# Search over the biaxial strain in the (0001) plane for a target strain normal to the plane in SiO2 (P3_121)

The target is a strain normal to the plane of 0.6 % ± 0.1 % for SiO2 (P3_121). The biaxial strain in the (0001) plane is varied and each setting is evaluated with PW91 in SIESTA. Calculations are available only at the following settings: -2.4, -1.2, +1.2 and +2.4 %.

Starting at +1.2 %, the calculation returns -0.3 %.
The current value is too low. Since a crystal that is stretched in a plane usually gets thinner across it, the next run uses -1.2 % and gives 0.2 %.
The linear estimate is -3.1 %. The nearest setting, -2.4 %, is calculated next and gives 0.6 %.
With this result inside the tolerance, the search concludes after three runs.